Among 12 crystals of space group Imm2, a crystal with an effective electron mass of 0.69 mₑ (tolerance 0.04 mₑ) was sought. Each candidate was calculated in turn with PBE in GPAW 26.7.0. Earlier calculations had given the following values of minimum direct gap for the candidates.

```
candidate   minimum direct gap (eV)
BaHfAl2O6                     3.848
Zn3TeSe2                      0.931
CaHfAl2O6                     4.178
BaSrZr2O6                     3.534
Si7Ge3                        0.856
Al4GaAs5                      1.382
SrHfAl2O6                     4.032
AlGaInAs3                     0.297
Al2InAsP2                     1.265
Sc2AlIn2N5                    1.416
Mg3Se2S                       2.683
AlB2As3                       0.824
```

Earlier results for crystals of space group Imm2 showed that those with a larger minimum direct gap mostly had a larger effective electron mass. This trend was used to choose the next candidate.

1. The first candidate was Sc2AlIn2N5, with an effective electron mass of 0.18 mₑ.
2. Since the value fell short of the target, BaSrZr2O6 was chosen for its larger minimum direct gap of 3.534 eV. The result was 0.66 mₑ.

This crystal fulfilled the target, 0.69 mₑ, and the search ended after two runs.